Finding a crystal with the right shear modulus among crystals of space group P3m1 that contain sulfur

The question here is which of 8 crystals of space group P3m1 that contain sulfur has a shear modulus of 23.4 GPa, within 0.4 GPa. We calculate the shear modulus one candidate at a time with PBEsol+D3 in SIESTA.

From earlier calculations, we already know the volume per atom of each candidate:

| candidate | volume per atom (Å³) |
|---|---|
| Al4Se3S | 23.540 |
| Ga4TeSe2S | 24.540 |
| Mg4TeS3 | 24.786 |
| CdHgSeS | 25.571 |
| MgCd3Se2S2 | 25.076 |
| CdZnS2 | 21.707 |
| Cd4TeS3 | 25.861 |
| Zn4TeS3 | 20.610 |

We can use a trend from earlier results: among crystals of space group P3m1 that contain sulfur, when the volume per atom goes up, the shear modulus mostly goes down. So when the shear modulus should be lower, we pick a candidate whose volume per atom is larger.

1. Our first choice is Cd4TeS3, and we get 12.9 GPa.
2. As the result falls short of the target, Al4Se3S, with a smaller volume per atom of 23.540 Å³, is calculated next and gives 21.4 GPa.
3. With the value below the target, CdZnS2 is tried next for its smaller volume per atom of 21.707 Å³. The result is 23.3 GPa.

This result is close enough to 23.4 GPa, which makes it the crystal we were after.